### Searching among films with (110) faces for a given minimum direct gap

The search concerns 10 films with (110) faces, and the goal is a minimum direct gap of 1.95 eV, within 0.07 eV. With PBEsol+D3 in SIESTA, the candidates are calculated one at a time.

The table that follows lists the mean nearest-neighbour distance of each candidate, taken from earlier calculations.

```
candidate      crystal structure    film  mean nearest-neighbour distance (Å)
ZnO(110)             zinc blende   6.4 Å                                1.906
Sn2IF3(110)                 Cmcm   8.1 Å                                2.368
AlAs(110)            zinc blende   4.1 Å                                2.417
ZnF2(110)                 rutile  13.6 Å                                1.984
RbI(110)               CsCl type  15.4 Å                                3.752
GaCuSe2(110)               I-42d   4.0 Å                                2.370
CdTe(110)            zinc blende   9.2 Å                                2.768
RbCl(110)              CsCl type   8.2 Å                                3.336
Zn2CdO3(110)              Cmc2_1  10.1 Å                                1.969
In2Ge2O7(110)               C2/m  16.0 Å                                1.847
```

Previous results for films with (110) faces indicate that a larger mean nearest-neighbour distance mostly comes with a larger minimum direct gap. Candidates are chosen with this in mind.

Calculated first, Zn2CdO3(110) has a minimum direct gap of 0.92 eV.

Below the target as it is, this result calls for a crystal with a larger mean nearest-neighbour distance. The choice falls on GaCuSe2(110), with 2.370 Å, which gives 2.00 eV.

With this result inside the tolerance, the search among the crystals stops here.